Which of the crystals that contain tin had the wanted elastic constant C12

To find which of 13 crystals that contain tin reached an elastic constant C12 of 13.12 GPa, within 3.00 GPa, candidates were calculated singly with vdW-DF-C09 in SIESTA 5.4.2. The table below shows the mean nearest-neighbour distance for every candidate, taken from earlier calculations.

```
candidate,structure,mean nearest-neighbour distance (Å)
SnS2,CdI2 type,2.61
CaSn3Se4,Pm-3m,3.00
MoSnS4,P-6m2,2.52
SiSn,zinc blende,2.62
AgSn,CsCl type,3.04
SnPbO2,P4/nmm,2.29
SrInSn,P6_3/mmc,3.07
MgSnN2,P3m1,2.07
Li2ZnSnS4,I-42m,2.38
NbSn3S8,P-3m1,2.54
ReSnS4,P-6m2,2.51
ZrSnSe4,P-3m1,2.72
ZrSnTe4,P-3m1,2.94
```

Earlier results for crystals that contain tin showed that those with a larger mean nearest-neighbour distance mostly had a lower elastic constant C12, and this guided the choice.

1. The search began with Li2ZnSnS4, which gave 48.57 GPa.
2. With the result too high, the next pick was ZrSnSe4, whose mean nearest-neighbour distance was larger at 2.72 Å. It gave 28.69 GPa.
3. A linear estimate from the last two results pointed to a mean nearest-neighbour distance of roughly 2.99 Å. The closest candidate left was CaSn3Se4 (3.00 Å), which gave 13.36 GPa.

This crystal met the target, and the search ended there.